**A screen of crystals of space group P-3m1 that contain oxygen by density**

Which of 11 crystals of space group P-3m1 that contain oxygen has a density of 4.94 g/cm³, within 0.20 g/cm³? The density is calculated for one candidate at a time. The calculations use PBEsol in VASP.

The table lists the mean atomic mass of each candidate. These values are already known.

```
candidate	mean atomic mass (u)
AlAu2BiO4	86.74
Na2W3O9	52.96
InAu2BiO4	97.72
Nd2SeO2	79.89
Ba3SrNb2O9	55.29
Sb2O3	58.30
ScIn3O6	48.54
CaCdO2	46.12
GaAu2BiO4	92.08
LaSc2TiO6	37.27
BaSr2O3	60.09
```

The choice is guided by earlier results. In crystals of space group P-3m1 that contain oxygen, the mean atomic mass and the density mostly rise together. A higher mean atomic mass points to a higher density. The first calculation is for LaSc2TiO6. It gives a density of 4.71 g/cm³. Too low. The next candidate needs a higher mean atomic mass. That is CaCdO2, at 46.12 u. Its result is 4.88 g/cm³. The search ends with CaCdO2. Its value of 4.88 g/cm³ meets the target.